One candidate at a time, the change in volume per atom of 11 silver-doped crystals is calculated with LDA in CP2K 2026.2 until one comes to -2.110 %, within 0.200 %.

From earlier calculations, the distance to the site's neighbours values are as follows.

| candidate | crystal structure | defect | mean distance to neighbours (Å) |
|---|---|---|---|
| CdSnP2 | I-42d | Ag-doped, cell of 32 atoms | 2.4370 |
| Mg2Ge | antifluorite | Ag-doped, cell of 24 atoms | 2.7510 |
| CdZnS2 | P-4m2 | Ag-doped, cell of 32 atoms | 2.4476 |
| GeSb2Te4 | R3m | Ag-doped, cell of 28 atoms | 2.8232 |
| Mg2InCuS4 | I-42m | Ag-doped, cell of 32 atoms | 2.4659 |
| Al2CdSe4 | I4_1/amd | Ag-doped, cell of 28 atoms | 2.5418 |
| As2Te3 | R-3m | Ag-doped, cell of 35 atoms | 2.7534 |
| Mg2Ti3O8 | P6_3mc | Ag-doped, cell of 26 atoms | 2.0965 |
| SnPbTeS | R3m | Ag-doped, cell of 28 atoms | 2.8790 |
| ZnTe | wurtzite | Ag-doped, cell of 36 atoms | 2.6892 |
| KBi2 | cubic Laves | Ag-doped, cell of 24 atoms | 3.0967 |

For silver-doped crystals, previous results link a larger distance to the site's neighbours to a smaller change in volume per atom in most cases, which informs the next choice.

The first candidate is Ag-doped Mg2Ge, with a calculated change in volume per atom of -0.931 %.

Too high. The next choice is Ag-doped SnPbTeS, whose distance to the site's neighbours is larger at 2.8790 Å. It yields -2.154 %.

This crystal meets the criterion, so no further candidates are checked.